Selecting a crystal with a target Fermi velocity from crystals of two elements

Which of 9 crystals of two elements reaches a Fermi velocity of 3.19 ×10⁵ m/s, within 0.20 ×10⁵ m/s? To answer this, the Fermi velocity is calculated with WC in Quantum ESPRESSO 7.5, one candidate after another. The geometries were not relaxed anew here, but taken from an earlier relaxation with r2SCAN.

The table below lists the candidates together with their mean atomic mass, which is already known.

\begin{tabular}{lr}
\hline
candidate & mean atomic mass (u) \\
\hline
SrCd (CsCl type) & 100.0 \\
NiO (rock salt) & 37.3 \\
KC2 (I4/mmm) & 21.0 \\
VN (wurtzite) & 32.5 \\
NbS (WC type) & 62.5 \\
LaC2 (I4/mmm) & 54.3 \\
CdTe (rock salt) & 120.0 \\
InSb (I-4m2) & 118.3 \\
MgZr (R-3m) & 57.8 \\
\hline
\end{tabular}

Previous results for crystals of two elements suggest a common trend: where the mean atomic mass is higher, the Fermi velocity is mostly higher as well, and the search draws on this.

For the first candidate, LaC2, the result is 7.37 ×10⁵ m/s. Because the value exceeds the target, KC2 is tried next, since its mean atomic mass of 21.0 u is lower. It returns 1.03 ×10⁵ m/s. From a straight line through the last two results, the target should correspond to a mean atomic mass of roughly 32.3 u, and the nearest remaining candidate, VN with 32.5 u, gives 2.38 ×10⁵ m/s. A linear estimate based on the last two results suggests a mean atomic mass of about 39.4 u. Of the remaining crystals, NiO (37.3 u) lies nearest to this, and its result is 3.15 ×10⁵ m/s. It follows that this is the crystal being looked for, found after four runs.